## Finding a desired maximum zone-centre phonon frequency without LO shift among crystals of four elements

We search 14 crystals of four elements for a maximum zone-centre phonon frequency without LO shift of 626.33 cm⁻¹. The tolerance is 20.00 cm⁻¹. Candidates are calculated one after the other with PET-OMAD-S in UPET 0.3.1.

Earlier calculations give the mean nearest-neighbour distance of each candidate:

| candidate | structure | mean nearest-neighbour distance (Å) |
|---|---|---|
| SrMg2InSn | I4mm | 2.99 |
| ScHfTi2Si4 | Pm | 2.51 |
| YSc2In2N5 | R-3m | 2.29 |
| Li2PbBiSb | P4mm | 2.91 |
| Al3GaAs2P2 | Fmm2 | 2.40 |
| InGeBiSe4 | I-4m2 | 2.78 |
| AlIn3Sb2As2 | Pm | 2.60 |
| Hf3TiNb2N6 | C2/m | 2.17 |
| MgSnB2O6 | R-3 | 1.52 |
| Ba2NiPtSe6 | P-3m1 | 2.62 |
| Ga3Ge2BiSe8 | C222 | 2.54 |
| In6AsPN4 | P3m1 | 2.24 |
| Ba2TaInO6 | P4/mmm | 2.18 |
| BaNaInP2 | P-4m2 | 2.97 |

For crystals of four elements, mean nearest-neighbour distance and maximum zone-centre phonon frequency without LO shift mostly move in opposite directions in earlier results. A larger mean nearest-neighbour distance therefore suggests a lower maximum zone-centre phonon frequency without LO shift.

1. First, AlIn3Sb2As2: the maximum zone-centre phonon frequency without LO shift is 325.51 cm⁻¹.
2. Below the target, the search moves to a smaller mean nearest-neighbour distance and takes Ba2TaInO6 (2.18 Å). This gives 739.90 cm⁻¹.
3. A linear estimate from the last two results points to a mean nearest-neighbour distance near 2.30 Å. The closest remaining candidate is YSc2In2N5 (2.29 Å). Its result is 615.13 cm⁻¹.

The result is close enough to 626.33 cm⁻¹, so this is the crystal looked for.